Among 13 crystals that contain titanium, I searched for one whose mean nearest-neighbour distance equals 2.08 Å to within 0.02 Å, using WC calculations in SIESTA 5.4.2, one candidate at a time. For all candidates, the mean atomic mass is known beforehand. The values are listed below.

```
candidate      structure  mean atomic mass (u)
TiSiO4             P-3m1                 23.32
Ti5NiSi2B           Amm2                 40.56
ZrTiS4              Cmmm                 44.56
TiNbO4              Cmmm                 34.13
TiAlNi2          Heusler                 48.06
BaSrTiSnO6         F-43m                 48.75
Sr2TiPbO6          Fm-3m                 52.63
Ti2NiMo           P4/mmm                 62.59
SrTiO3              R-3c                 36.70
TiCoNi2Si4            Pm                 42.07
TiAlNiCu            P4mm                 49.27
Ba3Ti2SnO9        P4/mmm                 51.36
Ti2Ru       antifluorite                 65.60
```

Earlier results for crystals that contain titanium show that those with a higher mean atomic mass mostly have a larger mean nearest-neighbour distance. I used this to guide the choice of the next candidate.

Starting with TiAlNi2, I obtain 2.53 Å. The value is above the target. Moving to a lower mean atomic mass, I calculated TiNbO4, whose mean atomic mass is 34.13 u, and found 1.98 Å. Linearly, the last two results suggest a mean atomic mass of roughly 36.66 u. The nearest remaining candidate, SrTiO3 (36.70 u), gives 2.09 Å. This crystal is therefore the one I was looking for.